Our question is at what biaxial strain in the (010) plane the mean nearest-neighbour distance of HfSi2GeO8 (Pm) reaches 1.818 Å, allowing a tolerance of 0.002 Å. To answer it, we run calculations with PET-OMAD-S in UPET 0.3.1. Only -1.5, 0, +1.5 and +3 % are available as settings for the runs, and any answer must be chosen from among them.

At 0 %, the starting point of the search, the result is 1.835 Å. Since the result so far is too high and since stretching a crystal usually moves its atoms apart, the sensible next step is −1.5 %. Running it gives 1.817 Å.

That result is close enough to the target, 1.818 Å, and the search ends after two runs. Between the runs, the value would pass through exactly 1.818 Å at about −1.42 %, according to interpolation.